Selection among crystals of four elements by bulk modulus

The task is to find, among 9 crystals of four elements, one with a bulk modulus of 156.9 GPa ± 5.0 GPa. The candidates are calculated one after another with PBE in the unnamed plane-wave code. Earlier calculations give the following values of volume per atom for the candidates.

\begin{tabular}{lrr}
\hline
candidate & structure & volume per atom (Å³) \\
\hline
Al2InCuO4 & P-6m2 & 11.198 \\
GaAgAsCl & I2\_12\_12\_1 & 26.339 \\
NbAu3SeS3 & R3m & 27.032 \\
WMoSi2Ge2 & Cm & 14.501 \\
TiSnPb2O6 & P4mm & 13.854 \\
CaBe2AsP & C2/m & 16.875 \\
ZrTiInN & P-6m2 & 16.103 \\
Sb4Te4SeS & Pm & 32.980 \\
AlGaAsP & I2\_12\_12\_1 & 22.182 \\
\hline
\end{tabular}

For crystals of four elements, earlier results suggest that a larger volume per atom usually comes with a lower bulk modulus, so the choice follows that trend.

For ZrTiInN, chosen first, the result is 133.1 GPa.

A candidate with a smaller volume per atom should bring the value up. The next one is TiSnPb2O6, whose volume per atom is 13.854 Å³, and it gives 84.8 GPa.

The result for TiSnPb2O6 does not follow the rule of thumb, since it is further from the target. The volume per atom is only part of the picture, and the search goes on. Since the value falls short of the target, we turn to a crystal with a smaller volume per atom, Al2InCuO4 (11.198 Å³). Its result is 153.7 GPa.

Al2InCuO4 meets the target with 153.7 GPa, after three runs.